The task is to find the share of Se replaced by S that brings the volume per atom of Sn3PbSe4 (Pm-3m) to 27.8 Å³, within 0.1 Å³. Each run is an r2SCAN calculation in the unnamed plane-wave code. Runs are available only at 0, 25, 50, 75 and 100 %.

At 100 %, the first run yields 25.1 Å³. The first run used an extreme setting. Its value is too low. Only settings on one side remain. The next run uses 75 %. It gives 25.8 Å³. By a linear estimate, the target lies at about 4 %. The nearest setting available is 0 %, which yields 27.8 Å³. This falls within the tolerance. No further runs are needed.